Which of these 9 crystals of space group P6_3/mmc has a density of 7.721 g/cm³, within 0.200 g/cm³? To answer that, the candidates were calculated one at a time with vdW-DF-C09 in SIESTA 5.4.2. The table below gives the mean atomic mass of each candidate, which was known in advance.

| candidate | mean atomic mass (u) |
|---|---|
| SrGaSn | 92.02 |
| LaGaAu | 135.20 |
| GaSe | 74.35 |
| GaS | 50.89 |
| WTe2 | 146.35 |
| MoTe2 | 117.05 |
| InAg2 | 110.19 |
| WSe2 | 113.93 |
| MoS2 | 53.36 |

Among crystals of space group P6_3/mmc, a higher mean atomic mass has mostly gone with a higher density in earlier results. I used that to guide the choice.

1. For the first run I took WTe2, and the result is 9.671 g/cm³.
2. Too high, so the next choice is a crystal whose mean atomic mass is lower. That is MoTe2, at 117.05 u, and it comes out at 7.671 g/cm³.

This crystal is the answer, since its result is within the tolerance of the target.